Search over share of Pb replaced by Ba for the target transverse speed of sound of PbF2 (fluorite)

For PbF2 (fluorite), we vary the share of Pb replaced by Ba and calculate the transverse speed of sound with PBEsol in Quantum ESPRESSO until it meets 2.111 km/s, within 0.030 km/s. For this question, the workflow performs runs at 0, 25, 50, 75 and 100 % and at no intermediate setting.

The search begins at 25 %, with a result of 1.846 km/s. Too low, and with only one run the right direction is unclear, so we probe 0 %, which returns 1.742 km/s.

From a linear estimate on the last two points, the target lies at about 89 %. The run at the nearest setting, 100 %, gives 2.271 km/s. A linear estimate from the last two runs puts the target near 70 %. We run at 75 %, the closest available setting, and obtain 2.099 km/s. With the result inside the tolerance around the target of 2.111 km/s, the search finishes after four runs.